Here the lattice parameter c of Ni3Cu3Sn2 (R-3m) should come out at 20.87 Å, within 0.04 Å. The unknown is the pressure. We search for it with PBE runs in VASP. Only a fixed set of settings is allowed: 0, 5, 10 and 20 GPa.

A first calculation at 0 GPa gives 21.10 Å.

The result so far is too high. Physics gives a guide here: pressure usually shortens the lattice parameters. Following it, we choose 5 GPa and obtain 20.85 Å. That is close enough to 20.87 Å. The search stops after two runs.